### Band gap target across crystals of space group R-3m that contain nitrogen

Target: band gap of 2.75 eV, tolerance 0.08 eV, among 10 crystals of space group R-3m that contain nitrogen. Band gap is computed per candidate, using PBE0@PBE in GPAW 26.7.0. Structures were relaxed beforehand with r2SCAN.

The table lists the known mean atomic mass of each candidate.

```
candidate  mean atomic mass (u)
NaTaN2                    57.99
HfSi5N8                   30.78
RbTaN2                    73.61
NbAgN2                    57.20
NaSbN2                    43.19
Si5GeN8                   23.22
LiNbN2                    31.96
CaGeN2                    35.18
CaCN2                     20.03
CaSnN2                    46.70
```

The choice follows a trend seen before in crystals of space group R-3m that contain nitrogen. A higher mean atomic mass there mostly means a smaller band gap. First candidate: CaSnN2. Band gap: 1.85 eV. The result is below target, so HfSi5N8, with a lower mean atomic mass of 30.78 u, is next. It gives 3.96 eV. Line through the last two results: mean atomic mass ≈ 39.91 u. Nearest candidate left is NaSbN2 at 43.19 u. It gives 3.42 eV. Search closed without a match. From the results so far and the selection rule, the wanted crystal should have a mean atomic mass between 43.19 u and 46.70 u, but none of the untried candidates falls in that range. Closest result: 3.42 eV for NaSbN2.